Matching a wanted transverse speed of sound within crystals of three elements

Which of these 13 crystals of three elements has a transverse speed of sound of 2.350 km/s, within 0.200 km/s? We calculate the transverse speed of sound one candidate at a time with PET-OMAD-S+D3(BJ) in UPET. Here is the mean atomic mass of each candidate, which we already know:

| candidate | structure | mean atomic mass (u) |
|---|---|---|
| Zr2SiN4 | I-42d | 38 |
| B4AsN3 | P-43m | 20 |
| Mg3TeSe2 | P6_3mc | 60 |
| AlB3P4 | P-4m2 | 23 |
| Ga7Sb2As5 | R3m | 79 |
| Sc6AlN7 | R-3m | 28 |
| Ga2InSb3 | P3m1 | 103 |
| Al4InP5 | R3m | 38 |
| AlIn2As3 | P3m1 | 80 |
| LaOF | half-Heusler | 58 |
| Ga5In2P7 | R3m | 57 |
| Cd4Te3Se | Pmm2 | 114 |
| TiSnO4 | Cmmm | 38 |

Among crystals of three elements, a higher mean atomic mass has mostly gone with a lower transverse speed of sound in earlier results, so that is our guide here. First up is TiSnO4, with a transverse speed of sound of 3.114 km/s. Too high. Going to a higher mean atomic mass, we tried Ga5In2P7 (57 u) and got 2.919 km/s. Drawing a straight line through the two latest results, the target should sit at a mean atomic mass of roughly 112 u. Among those left, Cd4Te3Se is nearest at 114 u. Its result is 1.459 km/s. The straight line through the last two results reaches the target at a mean atomic mass of about 79 u, so Ga7Sb2As5, with 79 u, is next. It comes out at 2.466 km/s. So this is the crystal we were looking for, and the search ends after four runs.